Using PBEsol in Quantum ESPRESSO 7.5, we look for the strain along [111] under uniaxial stress at which BaZrO3 (cubic perovskite) reaches a maximum zone-centre phonon frequency without LO shift of 497.94 cm⁻¹, allowing 0.40 cm⁻¹ either way. Runs can only be done at the following settings: -2.4, -1.2, 0, +1.2 and +2.4 %.

The first run, at 0 %, gives 498.92 cm⁻¹. The value is too high, but one run does not show the direction. We try −2.4 % next and get 518.23 cm⁻¹. That moved away from the target, so we switch to the other side and try +2.4 %. The result is 496.68 cm⁻¹. We now know the target is somewhere between 0 % and +2.4 %. A run at +1.2 % gives 497.96 cm⁻¹. The target of 497.94 cm⁻¹ is met within the tolerance, and the search ends here.